Matching the band gap of CdSn5S6 (Pm) to a goal through the biaxial strain in the (010) plane

We want to find the biaxial strain in the (010) plane at which CdSn5S6 (Pm) has a band gap of 0.75 eV, give or take 0.01 eV. To find it, we run r2SCAN+rVV10 calculations in the unnamed plane-wave code. The available settings are limited to -1.5, -0.75, 0, +0.75 and +1.5 %.

Our first try is at 0 %, which gives 0.72 eV. That is too low, and a single run doesn't tell us which way to go, so a second run is made at -0.75 %. It gives 0.75 eV. The result is close enough to the target, so we are done after two runs.